The pressure at which Pd2Si (P-62m) has a density of 9.420 g/cm³ (tolerance 0.020 g/cm³) is determined from a series of rev-vdW-DF2 calculations with CP2K. Calculations are available only at 0, 2.5, 5 and 7.5 GPa.

The first run, at 0 GPa, gives 9.285 g/cm³.

It is known that pressure raises the density. As the value so far is too low, the search continued with 2.5 GPa. The result was 9.411 g/cm³. This meets the target within the tolerance. No further runs were made.